Let's search 13 crystals that contain hafnium for one whose formation energy comes to -0.878 eV/atom, within 0.030 eV/atom, calculating one candidate at a time with rVV10 in the unnamed code. What we have to start with is the mean atomic mass of each one:

| candidate | mean atomic mass (u) |
|---|---|
| HfSnTe2Se2 (P3m1) | 118.4 |
| HfWSe4 (P3m1) | 113.0 |
| HfTaNb2S8 (C2/m) | 66.8 |
| HfPtSe4 (P2/m) | 114.9 |
| HfMoTe4 (Pm) | 130.8 |
| HfTiTe2Se2 (P3m1) | 106.6 |
| HfSnS4 (P2/m) | 70.9 |
| Hf3TaTeSe7 (P3m1) | 116.4 |
| HfTiS6 (Pm) | 52.3 |
| HfTiTe6 (Pm) | 124.0 |
| Hf4Te3Se3S2 (P3m1) | 116.5 |
| HfTiSe4 (C2/m) | 90.4 |
| Hf3TiTe8 (R-3m) | 133.7 |

Here is what guides the choice: among crystals that contain hafnium, a higher mean atomic mass mostly goes with a higher formation energy, going by earlier results.

1. We start with HfSnTe2Se2, whose formation energy comes out as -0.575 eV/atom.
2. That is too high, so a crystal with a lower mean atomic mass comes next: HfTiSe4, with a mean atomic mass of 90.4 u. It gives -1.165 eV/atom.
3. Taking a straight line through the last two results, the target lands at a mean atomic mass near 104.0 u, so we try HfTiTe2Se2, at 106.6 u, and get -0.928 eV/atom.
4. From a straight line through the last two results, we'd want a mean atomic mass around 110.0 u. That points to HfWSe4 (113.0 u), with a result of -0.679 eV/atom.

Between 106.6 u and 113.0 u: that's the mean atomic mass the wanted crystal should have, judging by the results and the rule we followed. Unfortunately, none of the untried candidates has a mean atomic mass in that interval, so there's nothing left to pick. Of the four runs we made, the one that got nearest was for HfTiTe2Se2, at -0.928 eV/atom.